**Tuning the density of Ti5Se4 (I4/m) by biaxial strain in the (001) plane**

The aim is to find the biaxial strain in the (001) plane that brings the density of Ti5Se4 (I4/m) to 5.683 g/cm³, within 0.010 g/cm³. Each run is an r2SCAN calculation in VASP 6.6.1. For reference, the available settings are -1.5, -0.75, 0, +0.75 and +1.5 %, and no others.

At 0 %, the first calculation yields 5.619 g/cm³. The value so far is too low. Since stretching a crystal usually lowers its density, the next run moves to -1.5 %, which gives 5.738 g/cm³.

A linear estimate from the last two runs puts the target near -0.81 %. The closest setting that can be used is -0.75 %, and it gives 5.678 g/cm³. The value is now close enough to 5.683 g/cm³, and the search ends after three runs.